## Locating a crystal with a given net spin moment per atom among films that contain iron

For 10 films that contain iron, a net spin moment per atom of 1.787 μB is sought, within 0.060 μB. One candidate at a time is calculated, using LDA in CP2K 2026.2. Relaxation of the structures was done beforehand, with PBEsol. Earlier work provides density of states near the Fermi level for each candidate, as listed in the following table.

```
candidate,crystal structure,film,DOS within 0.2 eV of the Fermi level (states/eV per atom)
Fe5Ge3Sn2(10-10),–,"7 Å, Sn at the surface",0.8
Fe2B(101),I4/mcm,6.4 Å,0.8
MgFe2O3(001),I4/mmm,6.4 Å,0.8
NaFe2Sb2(100),I4/mmm,3.5 Å,0.6
Fe3Ge(111),Cu3Au type,4.1 Å,1.1
Fe2MoB4(001),Immm,6.3 Å,0.6
Fe4B3(001),C2/c,3.7 Å,0.8
FeNi3B2(110),Fmm2,5.4 Å,0.9
Mn2Fe3(100),C2/m,5.7 Å,1.4
FeCo2(001),I4/mmm,5.3 Å,1.3
```

For films that contain iron, earlier results indicate that density of states near the Fermi level and net spin moment per atom mostly rise together. The candidates are chosen with this in mind. First, Fe2MoB4(001) is calculated. The result is 0.484 μB. The value is too low. The next candidate, Fe3Ge(111), has a higher density of states near the Fermi level (1.1 states/eV per atom). For it, 1.783 μB is obtained. With this crystal, the search is complete after two runs.